For InP (zinc blende), the biaxial strain in the (111) plane yielding a band gap of 1.01 eV to within 0.02 eV is sought. HSE06@PBE calculations with GPAW are used for this purpose. The crystal structures were not relaxed in these calculations but taken from a prior relaxation with PBEsol. The accessible settings were limited to -1, 0, +1 and +2 %, and no intermediate values were considered.

The search is started at 0 %, where 1.33 eV is obtained. Since the value is too high and its dependence on the setting is not yet known, a run at −1 % is added, giving 1.37 eV. As the value moved away from the target, the search is turned around, and the next run at +1 % yields 1.17 eV. Linear estimation based on the last two runs gives a setting of about +2.6 %. The run at +2 %, the closest available, results in 1.00 eV. The result falls within the tolerance, and the search was terminated at this point.